The task is to find which of 12 crystals of space group C2/m that contain palladium comes to a maximum atomic spin moment of 2.84 μB, allowing 0.09 μB. The candidates are calculated with PBEsol in the unnamed code, one at a time. From previous calculations, the volume per atom is known for all of the candidates. These values are collected in the table.

| candidate | volume per atom (Å³) |
|---|---|
| Ni8Pd3Pt | 11.97 |
| CoNi2Pd | 11.59 |
| Sr4MnPdO6 | 14.50 |
| FePd | 13.22 |
| Co4Pd | 11.37 |
| NiPd | 12.61 |
| CoPd2Rh | 13.50 |
| Ni7Pd | 10.98 |
| Co4Pd3 | 12.42 |
| Mn2PdIr | 13.42 |
| Ni5Pd | 11.18 |
| CrCo2Pd3O6 | 10.34 |

Previous results for crystals of space group C2/m that contain palladium indicate that the maximum atomic spin moment is mostly larger where the volume per atom is larger. This relation guided the search. Starting with CrCo2Pd3O6, the maximum atomic spin moment comes out as 2.16 μB. This is too low, so the next candidate has a larger volume per atom: Co4Pd, with 11.37 Å³. It gives 1.76 μB. Against the rule of thumb, Co4Pd gives a value further from the target. So the volume per atom is only a rough guide, and more candidates are tried. Since the result is below the target, a crystal with a larger volume per atom is chosen next. This is FePd, whose volume per atom is 13.22 Å³, and it gives 2.86 μB. Since this lies within the tolerance, this crystal is the one being searched for.